**Finding the biaxial strain in the (001) plane at which HfTiO4 (I-4m2) reaches a target volume per atom**

At which biaxial strain in the (001) plane does the volume per atom of HfTiO4 (I-4m2) reach 12.75 Å³, within 0.02 Å³? Calculations with PBEsol in VASP are used to find it. Only the settings -2.4, -1.2, 0, +1.2 and +2.4 % are available for runs.

The search begins at 0 %, which gives 12.56 Å³.

Stretching a crystal usually gives it more volume. With the value too low, +2.4 % is the next setting, and it yields 12.79 Å³.

Since the results at 0 % and +2.4 % bracket the target, a run at +1.2 %, between them, comes next. It yields 12.67 Å³.

The target, 12.75 Å³, lies between the results for +1.2 % and +2.4 %, which are adjacent settings. Both miss the tolerance. Closest: +2.4 % (12.79 Å³). A straight line between the two points gives about +2.0 %.